Which of 9 crystals of three elements has a volume per atom of 16.117 Å³, within 0.600 Å³? We calculated the volume per atom one candidate at a time with r2SCAN+SOC in the unnamed code.

We already had the mean atomic mass of each candidate, listed here.

```
candidate  structure  mean atomic mass (u)
YTaN2       P6_3/mmc                 74.47
YCuTe2         I-42d                101.91
YScSb         P4/nmm                 85.21
ScAl3N4        P-43m                 22.74
Al3Cu2Sn        Fmm2                 54.46
Ru2SiGe         P2_1                 75.71
AlWSe4          Cmmm                 87.78
TaVN2            P-6                 64.98
ZnCd2S3         P3m1                 64.40
```

The choice is guided by earlier results for crystals of three elements, in which a higher mean atomic mass mostly came with a larger volume per atom.

Starting with ZnCd2S3, we obtain 23.357 Å³.

This is too high, so we turned to a crystal with a lower mean atomic mass: Al3Cu2Sn, whose mean atomic mass is 54.46 u, gives 15.834 Å³.

This is within the tolerance, so the crystal sought has been found after two runs.